## Matching a target volume per atom in TaCo3 (Cu3Au type) through the biaxial strain in the (110) plane

The question is at which biaxial strain in the (110) plane the volume per atom of TaCo3 (Cu3Au type) reaches 12.176 Å³, within 0.010 Å³. I answered it with calculations using CHGNet 0.3.0 in the chgnet package. Runs were only possible at -1.5, -0.75, 0, +0.75 and +1.5 %, so the answer is limited to those points.

I began at 0 % and got 12.086 Å³. Given that stretching a crystal usually gives it more volume and that the result is too low, +0.75 % is next. That run returned 12.169 Å³. Close enough: the result is within tolerance, and two runs were needed in total.